This search uses SCAN in VASP to calculate the minimum direct gap of 10 crystals that contain aluminium, one at a time, until one comes to 0.86 eV within 0.10 eV. Structure relaxation was done separately, with PBE, ahead of the calculations reported here. Already known for all candidates is the mean atomic mass, listed below.

| candidate | mean atomic mass (u) |
|---|---|
| Al3AsP2 (P3m1) | 36.3 |
| AlGaIn2As4 (Pmm2) | 78.3 |
| AlGa3O6 (R3) | 33.2 |
| Al2InSb3 (P3m1) | 89.0 |
| AlGaIn2O6 (Cm) | 42.2 |
| Al2GaBP4 (Cm) | 32.3 |
| ScAlO3 (I4/mcm) | 24.0 |
| ScAlIn2N4 (Cm) | 44.7 |
| CsAlTeSe (Fmmm) | 91.6 |
| Al2SbP (R3m) | 51.7 |

The choice is guided by a trend seen earlier for crystals that contain aluminium: those with a higher mean atomic mass tend to have a smaller minimum direct gap.

The search opens with AlGaIn2O6, and the result is 2.22 eV. The result is above the target. Moving to a higher mean atomic mass, we try AlGaIn2As4 (78.3 u), which gives 0.32 eV. Since the value falls short, we turn to Al2SbP, with a lower mean atomic mass of 51.7 u. The result is 0.72 eV. A straight line through the last two results puts the target at a mean atomic mass of about 42.4 u. Of the crystals left, ScAlIn2N4 comes nearest, at 44.7 u, and gives 1.44 eV. The search ends without a match. Based on the results so far and the rule guiding the search, the wanted crystal should have a mean atomic mass between 44.7 u and 51.7 u, but none of the untried candidates falls in that range. The closest result was Al2SbP's, at 0.72 eV. This took four runs in total.